Exercise: at which pressure does the volume per atom of BAsO4 (I-4) reach 11.4 Å³, within 0.1 Å³? Calculations with MS2 in GPAW 26.7.0 answer this. The available settings are limited to 0, 3, 6 and 9 GPa.

We begin at 9 GPa and obtain 10.0 Å³. So far the result is too low, and pressure lowers the volume per atom. This points to 3 GPa, which gives 10.9 Å³.

By a straight line through the last two runs, the target lies at about -0.3 GPa. Running 0 GPa, the closest available, yields 11.4 Å³. This matches 11.4 Å³ within the tolerance, which ends the search.